Among 10 crystals of space group Imm2, which one has a density of 2.3 g/cm³, within 0.2 g/cm³? To answer this, we calculate the density with PBE in CP2K 2026.2, one candidate after another.

Each candidate is listed with its mean atomic mass, which is known beforehand.

```
candidate  mean atomic mass (u)
HfNbVN3                    60.7
TiAl2Ru2W                  81.3
Ge9C                       66.6
AlGa2As2P                  57.9
TiAl2Ni2W                  67.2
TaSi2C3                    45.5
GaIn4P5                    68.4
Cd2WC2                     86.5
Sc2GeSeS3                  48.2
SiGeO4                     27.5
```

For crystals of space group Imm2, earlier results indicate that the mean atomic mass and the density tend to rise together. This informs which candidate to try.

The search starts with TiAl2Ni2W, which gives 8.3 g/cm³.

Too high. We move to a lower mean atomic mass and select SiGeO4, with 27.5 u. There the value is 2.4 g/cm³.

The calculation for SiGeO4 gives 2.4 g/cm³, which meets the target of 2.3 g/cm³. This required two runs.